This search looks for the pressure at which the lattice parameter c of CuScO2 (R-3m) equals 17.489 Å, with a tolerance of 0.004 Å. The calculations are done with rigid-ion Morse in LAMMPS. Results can be obtained at 0, 1.5, 3, 4.5 and 6 GPa, but not at intermediate settings.

The search begins at 0 GPa, which gives 17.513 Å.

It is established that pressure usually shortens the lattice parameters. With the value so far too high, the search continues at 1.5 GPa. The result is 17.489 Å.

The target was 17.489 Å. This result is within the tolerance, so no further run is needed.